The question is at which share of Br replaced by I the lattice parameter a of ZnSnBr6 (single layer) reaches 6.740 Å, within 0.030 Å. Calculations with PBEsol in VASP answer it. Calculations are available only at 0, 33.3, 66.7, 83.3 and 100 %, so the answer must be chosen from these settings.

A first calculation at 0 % yields 6.572 Å. A value below the target at the extreme first setting leaves only the settings on one side. Of these, 66.7 % comes next and yields 6.901 Å. A linear estimate places the target at about 34 %. At 33.3 %, the nearest available setting, the result is 6.759 Å. This meets the target of 6.740 Å within the tolerance, and no further runs are needed.